Target effective electron mass: 0.38 mₑ, within 0.02 mₑ. Candidates: 9 crystals that contain indium. Calculated one by one, PBE, SIESTA.

Minimum direct gap of the candidates, from earlier calculations:

```
candidate,structure,minimum direct gap (eV)
AlInCdO4,R3m,1.0
YIn2N3,P-3m1,0.7
ScAlIn4N6,Cm,0.9
Y2InN3,Immm,1.4
Sc4InB2N7,Cm,0.9
Sc3InO6,Cm,3.4
InF3,R-3c,3.8
Ga5In3P8,P3m1,0.7
LaIn2BO6,R32,1.1
```

Earlier results on crystals that contain indium: minimum direct gap and effective electron mass mostly rise together. A larger minimum direct gap usually means a larger effective electron mass. This guides which candidate to try.

Run 1 is YIn2N3. Its effective electron mass comes out at 0.10 mₑ. Too low a result points to a larger minimum direct gap, and Y2InN3, at 1.4 eV, is calculated next, yielding 0.37 mₑ. That matches the target of 0.38 mₑ. This is the crystal we looked for.